## Target minimum direct gap for Ga3InO6 (R3): search over biaxial strain in the (0001) plane

This search targets a minimum direct gap of 2.337 eV, within 0.020 eV, for Ga3InO6 (R3), varying the biaxial strain in the (0001) plane. All runs use PBEsol in VASP. Calculations are available only at the following settings: -1.2, 0, +1.2 and +2.4 %.

At 0 %, the first run yields 2.247 eV.

Being too low, and with the direction not yet known from one run, the result calls for a second run at +2.4 %. This gives 1.929 eV.

A linear estimate based on the last two runs points to about −0.7 %, and the nearest available setting, −1.2 %, yields 2.341 eV.

This lies within the tolerance of the target value, and the search ends here.

Table of all runs, listed in the order in which they were carried out:

| strain (%) | minimum direct gap (eV) |
|---|---|
| 0 | 2.247 |
| 2.4 | 1.929 |
| −1.2 | 2.341 |